This search looks for the share of Zn replaced by In giving BaZn2O3 (Immm) a lattice parameter b of 4.3838 Å, with a tolerance of 0.0040 Å. Each run is an r2SCAN calculation in the unnamed plane-wave code. Worth bearing in mind that runs are limited to 0, 5.56, 10 and 25 %.

At 5.56 % the calculation returns 4.3283 Å. The value is below the target. With only one point the direction is unknown, so we try 0 %, which gives 4.3098 Å.

Drawing a straight line through the last two points puts the target near 22.2 %. We run the nearest available setting, 25 %, and get 4.3811 Å. This meets the target of 4.3838 Å to within the tolerance, and the search ends.

The runs above are tabulated here in the sequence they were done.

```
share replaced (%)   b (Å)
5.56                4.3283
0                   4.3098
25                  4.3811
```